The goal is a bulk modulus of 66.0 GPa for Zn2AlAgSe4 (I-42m), with a tolerance of 0.6 GPa, and the setting we vary is the share of Se replaced by S. Each run is a PET-MAD-S 1.6 calculation in UPET 0.3.1. The set of possible runs is limited to 0, 25, 50, 75 and 100 %.

Our first setting is 50 %, and it gives 63.3 GPa. The result is too low. To find out which direction helps, we make a second run at 75 %, which comes out at 66.4 GPa.

That meets the target of 66.0 GPa within the tolerance. The search took two runs in total. An interpolation between the runs puts an exact 66.0 GPa at roughly 71.8 %.